**Which of the crystals of space group Pmm2 has the formation energy we want**

Among 11 crystals of space group Pmm2, which one has a formation energy of -0.5330 eV/atom, within 0.0400 eV/atom? We calculate the formation energy one candidate at a time with PET-OMAD-S in UPET.

For every candidate the mean atomic mass is already known, and here it is:

| candidate | mean atomic mass (u) |
|---|---|
| Al2In4Sb3As3 | 92 |
| AlGa2InSb4 | 96 |
| BaCaAsI | 95 |
| Sr2VInS6 | 53 |
| Pb2SeS | 131 |
| Ti2NbMoSi4 | 50 |
| Ag6SiSb | 100 |
| YSc2AlGa2N6 | 36 |
| AlInBiAs | 106 |
| TiNb4VN6 | 46 |
| AlGa3SbAs3 | 73 |

So, going by earlier results for crystals of space group Pmm2, a higher mean atomic mass mostly means a higher formation energy, and that is how the candidate is chosen.

Beginning with BaCaAsI, we get a formation energy of -1.1619 eV/atom. The value is too low. The next choice is therefore Pb2SeS, which has a higher mean atomic mass of 131 u, and its result is -0.5291 eV/atom. So this is the crystal we were looking for.